Screening of crystals of space group P3m1 for a specified minimum optical phonon frequency

Which of 10 crystals of space group P3m1 has a minimum optical phonon frequency of 68.3 cm⁻¹, within 5.0 cm⁻¹? Candidates are calculated one by one, using LDA in Quantum ESPRESSO. The following table gives the known mean atomic mass for every candidate.

| candidate | mean atomic mass (u) |
|---|---|
| CaZrO3 | 36 |
| Hg2SeS | 128 |
| Al2PN | 25 |
| Y2Al3GaN6 | 34 |
| HfMoCN | 75 |
| ScInN2 | 47 |
| ZnCd2Te2Se | 104 |
| YAgSe2 | 89 |
| Zn2SeS | 60 |
| YScInN3 | 48 |

Earlier results for crystals of space group P3m1 show that those with a higher mean atomic mass mostly have a lower minimum optical phonon frequency. This guides the choice of candidates.

The first candidate is ScInN2, with a minimum optical phonon frequency of 123.8 cm⁻¹. The value exceeds the target. We therefore moved to YAgSe2, whose mean atomic mass is higher at 89 u, and obtained 67.7 cm⁻¹. This is the crystal sought, and the search ends after two runs.